## Computational screening of crystals that contain tantalum by minimum direct gap

One at a time, 12 crystals that contain tantalum are calculated with PBE in Elk until one gives a minimum direct gap of 2.967 eV within 0.100 eV. The structures used here come from relaxations with PBEsol. For every candidate, mean atomic mass is known in advance:

| candidate | structure | mean atomic mass (u) |
|---|---|---|
| TaNb3N4 | Pmm2 | 64 |
| LuTaO4 | P-4m2 | 70 |
| KTaO3 | cubic perovskite | 54 |
| TaNbN2 | Imm2 | 75 |
| TaAgO3 | cubic perovskite | 67 |
| YTaO4 | I-4m2 | 56 |
| TaCu3Te4 | P-43m | 110 |
| LaTaO4 | I-4m2 | 64 |
| TaCu3Se4 | P-43m | 86 |
| Ba2TaAlO6 | Fm-3m | 58 |
| Ba2LaTaO6 | R-3 | 69 |
| Sr2TaGaO6 | Fm-3m | 52 |

Among crystals that contain tantalum, a higher mean atomic mass has mostly gone with a smaller minimum direct gap in earlier results. The choice of candidates follows this trend.

For TaNb3N4, the first candidate, the calculated minimum direct gap is 0.662 eV. Since the value is too low, KTaO3 is tried next, having a lower mean atomic mass of 54 u. It yields 2.830 eV. From a straight line through the two latest points, the target lies near a mean atomic mass of 53 u. We calculate Sr2TaGaO6, at 52 u, and obtain 4.058 eV. Combining the completed calculations with the search criterion places the mean atomic mass of the sought crystal between 52 u and 54 u. None of the untested candidates lies within this window. Among the crystals computed so far, KTaO3 came closest, with 2.830 eV.